### A search among crystals of space group Cmmm for a prescribed Young's modulus

From a pool of 11 crystals of space group Cmmm, one candidate at a time is calculated with SevenNet-l3i5+D3(BJ) in SevenNet 0.13.0, with the goal of finding a Young's modulus of 289.73 GPa to within 7.00 GPa.

The volume per atom of each candidate, known from earlier calculations, is listed below.

```
candidate    volume per atom (Å³)
SiGeO4                        8.6
GeSnO4                       11.0
ZrHfO4                       12.9
GePbO4                       12.0
Sc2TaNbO8                    12.1
SiGeSn2O8                    10.5
ScTaO4                       12.0
HfGeO4                       11.1
TiSiO4                        9.2
RbHf2AlS4O2                  20.4
ZrGeO4                       11.4
```

Previous results for crystals of space group Cmmm reveal an inverse correlation: those with a larger volume per atom mostly exhibit a lower Young's modulus. This informs the order of evaluation.

ScTaO4 is calculated first and gives 229.31 GPa. The result is below the target, so TiSiO4, with a smaller volume per atom of 9.2 Å³, is calculated next and gives 342.29 GPa. The last two results, joined by a straight line, point to a volume per atom of about 10.5 Å³. Among the candidates left, SiGeSn2O8 is nearest, with 10.5 Å³, and gives 289.81 GPa. The target is reproduced within the tolerance, and this crystal is accordingly selected.